### Searching single layers for a given ionisation energy

Which of the 15 single layers has an ionisation energy of 5.31 eV, give or take 0.05 eV? I checked one candidate at a time with PBE calculations in SIESTA. These calculations start from structures that had already been relaxed with PBEsol. Here is the band gap for each candidate, taken from earlier calculations:

| candidate | band gap (eV) |
|---|---|
| ZrPt3Se8 | 0.55 |
| Ga3In3Se4S2 | 1.97 |
| ZrS2 | 1.06 |
| ZrSe2 | 0.45 |
| SnPbSe2 | 0.96 |
| CrCoCl6 | 1.15 |
| TaNbSe2S2I4 | 1.41 |
| PbP | 0.71 |
| Zr2Hf4Se11S | 0.50 |
| SnSeS | 1.02 |
| Zr3TeS5 | 0.68 |
| PtSe2 | 1.50 |
| Hf2TiSe6 | 0.00 |
| Zr2Hf4Se7S5 | 0.68 |
| InClO | 2.85 |

Earlier results for single layers show that those with a larger band gap mostly have a higher ionisation energy as well, so I used that to guide the choice.

1. Zr2Hf4Se11S came first and gave 5.54 eV.
2. With the result too high, ZrSe2 came next because of its smaller band gap (0.45 eV). It gave 5.60 eV.
3. For ZrSe2 the result went the opposite way from what the band gap suggested, so the band gap is not the only factor. To bring the value down, I chose Hf2TiSe6, with a smaller band gap of 0.00 eV, and it gave 5.28 eV.

Since this is within the tolerance, this crystal is the answer, found after three runs.